## Search over pressure for a target lattice parameter c of Cd (hcp)

The aim was to find the pressure at which the lattice parameter c of Cd (hcp) reached 5.4425 Å, within 0.0100 Å. Each run was an MS2 calculation in VASP. The settings open to the runs were limited to 0, 1, 2 and 3 GPa.

The search began at 2 GPa, which gave 5.5078 Å.

The last value was too high. The next setting, 3 GPa, was taken from the side indicated by the fact that pressure usually shortens the lattice parameters, and the run gave 5.4362 Å.

That value was close enough to 5.4425 Å, and the search stopped there, having taken two runs.

Interpolating between the runs put exactly 5.4425 Å at about 2.91 GPa.